## Looking for the right mean nearest-neighbour distance among crystals that contain tin

Out of 12 crystals that contain tin, which one has a mean nearest-neighbour distance of 2.7244 Å, within 0.0300 Å? We calculate mean nearest-neighbour distance one candidate at a time with r2SCAN+D3(BJ) in the unnamed code. What we do know up front is the mean atomic mass of every candidate:

| candidate | mean atomic mass (u) |
|---|---|
| SnSeS (P3m1) | 76.58 |
| Cd2SiSnO6 (R3) | 46.76 |
| SnO2 (rutile) | 50.24 |
| SiGeSn2O8 (P-1) | 38.84 |
| HfSnSe2S2 (P3m1) | 86.54 |
| CaCuAuSn2 (P2/c) | 107.60 |
| PtSnSe4 (P3m1) | 104.95 |
| MgZnSn2O4 (P4/nmm) | 48.89 |
| MgSn5O6 (Pmm2) | 59.49 |
| Sn2SeS3 (Cm) | 68.76 |
| TiSn2SeS5 (P3m1) | 58.28 |
| Si4SnC5 (R3m) | 29.11 |

For crystals that contain tin, a higher mean atomic mass has mostly gone with a larger mean nearest-neighbour distance in earlier results, so that's a useful guide here.

First up is TiSn2SeS5: 2.5381 Å. This is too low. A crystal with a higher mean atomic mass is next. This is Sn2SeS3, with a mean atomic mass of 68.76 u. It gives 2.5915 Å. The linear estimate from the last two results says mean atomic mass should be about 94.84 u. We take HfSnSe2S2, with 86.54 u, the closest left, and get 2.6034 Å. Too low. Next is PtSnSe4, whose mean atomic mass is higher at 104.95 u, and it gives 2.6069 Å. Since the result is below the target, we pick CaCuAuSn2 with its higher mean atomic mass of 107.60 u. That gives 2.7241 Å. This one meets the target of 2.7244 Å within the tolerance, which makes it the crystal we were after.